## Screening of films with (010) faces by ionisation energy

Target for this search: an ionisation energy of 4.68 eV, within 0.10 eV, among 13 films with (010) faces. The candidates are calculated one by one with r2SCAN in VASP. Prior to these calculations, all structures had been relaxed using PBEsol.

Earlier calculations provide the band gap for every candidate, as given in the following table.

| candidate | crystal structure | film | band gap (eV) |
|---|---|---|---|
| Sc2GaN3(010) | Immm | 4.5 Å | 1.8 |
| Ga2HgSe2(010) | C2/m | 7.5 Å | 0.9 |
| Mg3NiC4(010) | Immm | 4.3 Å | 0.7 |
| InBr(010) | Cmcm | 6.0 Å | 2.7 |
| Cu2GeSe3(010) | Cc | 17.6 Å | 0.2 |
| AlAgSeS(010) | Cc | 8.2 Å | 2.2 |
| PbF2(010) | Pnma | 9.6 Å | 4.7 |
| Si2N2O(010) | Cmc2_1 | 11.0 Å | 3.7 |
| SiGeN2O(010) | Cm | 8.9 Å | 2.4 |
| MgCd3S4(010) | P2_1/m | 3.8 Å | 1.6 |
| HfTiO4(010) | P2_1/m | 3.8 Å | 4.6 |
| Al2B2PN3(010) | Cm | 6.7 Å | 2.0 |
| Ta2O5(010) | Cmmm | 13.0 Å | 1.3 |

For films with (010) faces, previous results indicate that the ionisation energy is mostly higher when the band gap is larger. This is used to order the candidates.

The search began with InBr(010). Its ionisation energy came out as 5.15 eV. The value lies above the target. The next calculation was for AlAgSeS(010), which has a smaller band gap (2.2 eV), and the result was 5.98 eV. The rule of thumb did not hold for AlAgSeS(010), whose result lies further from the target. The band gap alone is not decisive, so the search proceeds. As the value is too high, the search moved to a smaller band gap, choosing Mg3NiC4(010) (0.7 eV). The calculation gave 4.00 eV. A linear estimate from the last two results placed the target at a band gap of about 1.2 eV. The nearest candidate left was Ta2O5(010) (1.3 eV), which gave 5.87 eV. Drawing a straight line through the previous two results pointed to a band gap of about 0.9 eV. Among those left, Ga2HgSe2(010) (0.9 eV) was closest. Its result was 4.75 eV. The result matches the target of 4.68 eV, so this is the crystal that was looked for. The search took five runs.